## A search of single layers for a given electron affinity

Goal: an electron affinity of 3.329 eV, within 0.080 eV, among 10 single layers. Candidates are run singly with LDA in SIESTA. The calculations used structures previously relaxed with PBE+D3(BJ). For each candidate, the band gap is available from earlier calculations. The values are as follows.

```json
[
  {"candidate": "Re3S4Cl", "band gap (eV)": 1.45},
  {"candidate": "InTe", "band gap (eV)": 1.53},
  {"candidate": "Bi2Te3", "band gap (eV)": 1.02},
  {"candidate": "Zr2HfTiS8", "band gap (eV)": 0.66},
  {"candidate": "PtO2", "band gap (eV)": 1.59},
  {"candidate": "MgAu2SiS4", "band gap (eV)": 1.89},
  {"candidate": "CdI2O6", "band gap (eV)": 3.20},
  {"candidate": "WSe2", "band gap (eV)": 1.71},
  {"candidate": "NaLiNb2Br12", "band gap (eV)": 1.37},
  {"candidate": "Ga3Te2Se", "band gap (eV)": 1.57}
]
```

Earlier results for single layers show that those with a larger band gap mostly have a smaller electron affinity. This guides the choice of the next candidate. First run: InTe, giving 4.084 eV. WSe2 follows, chosen for its larger band gap of 1.71 eV. Result: 3.881 eV. To bring the value down, MgAu2SiS4 (band gap 1.89 eV, so larger) is tried: 3.696 eV. The value is too high. CdI2O6, whose band gap is larger at 3.20 eV, gives 3.309 eV. The result lies within the tolerance, so the search stops at this crystal.